The task is to find the pressure that brings the volume per atom of VMo3SeS7 (Cm) to 16.95 Å³, within 0.10 Å³, using PBE+D3(BJ) in the unnamed code. The runs available to us cover 0, 2, 4 and 6 GPa, and nothing in between.

We start at 6 GPa and get 15.92 Å³. With the value too low, and given that pressure lowers the volume per atom, the next setting to try is 2 GPa. It gives 16.74 Å³.

Right direction, but not far enough yet. Next is 0 GPa, further along, with 17.33 Å³. So the search ends without a hit. 0 GPa and 2 GPa are neighbours, and 16.95 Å³ falls between their results, but neither is within the tolerance. The closer one is 2 GPa, at 16.74 Å³. A straight line between the two reaches 16.95 Å³ at about 1.3 GPa.